**The pressure at which LiNbO3 (R3c) reaches a desired entropy at 298 K**

To find where the entropy at 298 K of LiNbO3 (R3c) comes to 16.32 J/(K·mol of atoms), within 0.10 J/(K·mol of atoms), we vary the pressure and calculate each setting with PET-OMAD-S in UPET 0.3.1. We can compute the crystal only at 0, 4, 8 and 16 GPa.

Starting at 0 GPa, we get 17.77 J/(K·mol of atoms).

No setting lies past the first one, and that first run gives a value that is too high. The search therefore turns to the remaining side and tries 8 GPa, which produces 16.34 J/(K·mol of atoms). This one is within the tolerance, and the search finishes.